Which of 10 sheets that contain sulfur has an electron affinity of 4.6 eV, within 0.1 eV? We calculate the electron affinity with vdW-DF-cx in SIESTA, one candidate at a time. For the geometry, we relied on structures that had already been relaxed with PBE+D3(BJ). From earlier calculations, we already know the band gap of each candidate. The table below lists these values.

| candidate | form | band gap (eV) |
|---|---|---|
| SnS2 | 5 layers | 1.254 |
| Ga3SeS2 | 2 layers | 1.872 |
| ZrHf3S8 | 2 layers | 1.002 |
| Ti2Sn3S10 | single layer | 0.864 |
| WS2 | single layer | 1.965 |
| WMoS4 | 2 layers | 1.242 |
| Hf2TiSnS8 | single layer | 0.593 |
| MoTeS | 2 layers | 0.833 |
| Sn2SeS3 | 3 layers | 1.152 |
| MoSeS | 2 layers | 0.922 |

For sheets that contain sulfur, earlier results point to an opposite trend: a larger band gap mostly means a smaller electron affinity. That trend guides our choice.

Starting with ZrHf3S8, we find an electron affinity of 5.3 eV. Too high. The next candidate should have a larger band gap, so we pick WMoS4, with 1.242 eV, and get 4.3 eV. From a straight line through the previous two results, the target should sit at a band gap near 1.170 eV. The best match left is Sn2SeS3, whose band gap is 1.152 eV, and it gives 5.3 eV. So the search ends without a match. Going by the results so far and the rule that guided the search, the crystal we want should have a band gap between 1.152 eV and 1.242 eV, but none of the untried candidates falls in that range. The closest result was that of WMoS4, at 4.3 eV.